Here the task is to find which share of Gd replaced by La gives GdPtBi (half-Heusler) a density of 11.485 g/cm³, within 0.070 g/cm³, and r2SCAN calculations in the unnamed code do the work. Keep in mind, though, that runs are possible at 0, 25, 50, 75 and 100 % and nowhere in between.

Our opening run at 75 % yields 11.107 g/cm³. The value falls short, and with only one point we don't know which way to go. A second run at 50 % gives 11.436 g/cm³. That is within the tolerance of the target, so the search stops here.